We want to find the pressure at which the change in volume per atom of NbAlRu2 (Heusler) reaches -1.293 %, within 0.200 %. To answer this, we run calculations with PBEsol in VASP. Our runs are limited to the settings 3, 6, 9 and 12 GPa.

The search starts at 6 GPa, where the result is -2.251 %.

The result falls short of the target. To find the direction, we need a second run, and at 3 GPa it gives -1.156 %.

Since the value is within the tolerance, the search ends.